## Solving for biaxial strain in the (0001) plane: the volume per atom of La2SO2 (P-3m1)

The task: find the biaxial strain in the (0001) plane at which La2SO2 (P-3m1) has a volume per atom of 19.75 Å³, to within 0.03 Å³. We compute with MACE-MPA-0 in MACE 0.3.16. Only -0.75, 0, +0.75 and +1.5 % are available as settings for the runs.

We begin with 0 %. The result is 19.91 Å³. We know that stretching a crystal usually gives it more volume. With the current value too high, this points to -0.75 %, which yields 19.73 Å³. With this run the target 19.75 Å³ is met within the tolerance. The search is complete after two runs. An interpolation between the runs gives about -0.667 % for exactly 19.75 Å³.